Which strain along [010] under uniaxial stress gives NbAlO4 (C2/m) a minimum direct gap of 4.195 eV, within 0.005 eV? This is found by calculation, with r2SCAN in VASP 6.6.1. Calculations are limited to -1.6, -0.8, 0, +0.8 and +1.6 %.

Starting at 0 %, the value comes out at 4.252 eV. That is too high, and one run does not show which way to go. A second run at +0.8 % gives 4.224 eV. Drawing a straight line through the last two results puts the target near +1.63 %. At +1.6 %, the nearest available, the value is 4.197 eV. Target met. +1.6 % gives 4.197 eV, after three runs in all.

Each run is listed below in the order it was done.

```
strain (%)  minimum direct gap (eV)
0                             4.252
0.8                           4.224
1.6                           4.197
```